### Step by step: reaching a chosen volume per atom in Li2O (antifluorite) by changing the biaxial strain in the (111) plane

Using rigid-ion Morse in LAMMPS, we calculate the volume per atom of Li2O (antifluorite) at several settings of the biaxial strain in the (111) plane, looking for the one that gives 8.120 Å³ within 0.020 Å³. Runs are available at -1.2, 0, +1.2 and +2.4 % and at no other settings.

Our starting point is 0 %, which gives 8.236 Å³.

The result is too high, and stretching a crystal usually gives it more volume. Following that, we choose −1.2 % for the next run and obtain 8.112 Å³.

This is within the tolerance of the target, so the search ends here after two runs.

If we interpolate between our runs, the setting that gives exactly 8.120 Å³ is about −1.12 %.